We want to find the biaxial strain in the (0001) plane at which ZrWC2 (P-6m2) has a mean nearest-neighbour distance of 2.265 Å, give or take 0.002 Å. The runs use PET-OMat-S in UPET 0.3.1. Calculations are possible at -2, -1, 0, +1 and +2 %, and at no other settings.

Running at +1 % first, we obtain 2.258 Å. The result so far is too low. Since stretching a crystal usually moves its atoms apart, the next run moves to +2 %, which gives 2.269 Å. Neither +1 % nor +2 % gives a result within the tolerance, although the target 2.265 Å lies between them and no setting sits in between. We report +2 % as the closest, with 2.269 Å. Drawing a straight line between the two results suggests the target would be reached near +1.6 %.